Task: search 9 point defects in crystals that contain gallium for a change in volume per atom of −1.4 % within 0.1 %, running GFN1-xTB in tblite for one candidate at a time. Start from distance to the site's neighbours, known for each candidate from earlier calculations.

```
candidate,crystal structure,defect,mean distance to neighbours (Å)
AlGa2In2P5,Cm,"Se-doped, cell of 30 atoms",2.5458
Al2Ga2SbP3,R3m,"Te-doped, cell of 32 atoms",2.6408
Al5GaAs2P4,P3m1,"Pb-doped, cell of 48 atoms",2.7220
Ga6BiAs5,Cm,"Zn-doped, cell of 36 atoms",2.5913
AlGa3AsP3,Amm2,"In-doped, cell of 32 atoms",2.6281
GaAlP2,Cm,"25% Ni, +0.8% biaxial strain in the (001) plane",2.3101
Al3Ga4SbAs6,I-4m2,16.7% C,2.1524
Al2Ga4As5N,Pm,"Hg-doped, cell of 24 atoms",2.6109
Al5Ga3As8,P3m1,"Zn-doped, cell of 48 atoms",2.5441
```

For point defects in crystals that contain gallium, earlier results show that those with a larger distance to the site's neighbours mostly have a larger change in volume per atom, so the choice follows distance to the site's neighbours.

First, Te-doped Al2Ga2SbP3. Its change in volume per atom comes out as 1.3 %.

This is too high, so a crystal with a smaller distance to the site's neighbours comes next: Zn-doped Al5Ga3As8, with a distance to the site's neighbours of 2.5441 Å. It gives 0.1 %.

Too high, so the next pick has a smaller distance to the site's neighbours: GaAlP2 with 25% Ni, 2.3101 Å, giving −1.4 %.

This crystal meets the tolerance and ends the search.